We look among 11 crystals of space group P4/nmm for a bulk modulus of 38 GPa within 5 GPa, calculating one candidate after another with MACE-MPA-0 in MACE 0.3.16. The table lists the mean nearest-neighbour distance of every candidate, as known from earlier calculations.

| candidate | mean nearest-neighbour distance (Å) |
|---|---|
| ZrSiO | 2.29 |
| CoNiGe4 | 2.46 |
| ZrSiS | 2.62 |
| Zn3SiO5 | 1.81 |
| CoNiSn4 | 2.69 |
| TlAgTe | 3.11 |
| NbPO5 | 1.61 |
| SmAuSi | 2.84 |
| ZrSiSe | 2.71 |
| ScInN2 | 2.24 |
| BaSrTiRuO6 | 2.15 |

In earlier results for crystals of space group P4/nmm, mean nearest-neighbour distances and bulk moduli mostly move in opposite directions, a larger mean nearest-neighbour distance going with a lower bulk modulus. This guides the choice. First: CoNiGe4, giving 122 GPa. To come down, the search turns to a larger mean nearest-neighbour distance: TlAgTe (mean nearest-neighbour distance 3.11 Å) yields 25 GPa. Too low. Next is SmAuSi, whose mean nearest-neighbour distance is smaller (2.84 Å). Result: 84 GPa. Result: none found. The results so far and the search rule place the wanted mean nearest-neighbour distance between 2.84 Å and 3.11 Å, but no untried candidate lies in that range. Closest: TlAgTe, with 25 GPa.